The goal is a Debye temperature of 504.59 K, within 30.00 K, among 12 crystals of two elements. Each candidate is calculated in turn, using r2SCAN+rVV10 in VASP.

The candidates and their known mean atomic masses are as follows.

```
candidate    structure  mean atomic mass (u)
SnSe         rock salt                    99
MnRh         CsCl type                    79
HgS        zinc blende                   116
Tl2Te5            I4/m                   150
ScN          NiAs type                    29
YN           NiAs type                    51
MoSi2           P6_222                    51
SnSb         rock salt                   120
RuSb2             Pnnm                   115
TiN          rock salt                    31
YN         zinc blende                    51
WO3             P4/nmm                    58
```

The choice is guided by earlier results for crystals of two elements: where the mean atomic mass is higher, the Debye temperature is mostly lower.

First up is RuSb2: 377.13 K. Too low. Moving to a lower mean atomic mass, we try SnSe (99 u) and get 256.11 K. The result of SnSe moved away from the target, against the rule of thumb, so mean atomic mass is not all that counts. The search continues. Since the result falls short, the next pick has a lower mean atomic mass: WO3 at 58 u, yielding 525.19 K. Here the search ends, since this is the crystal that was looked for.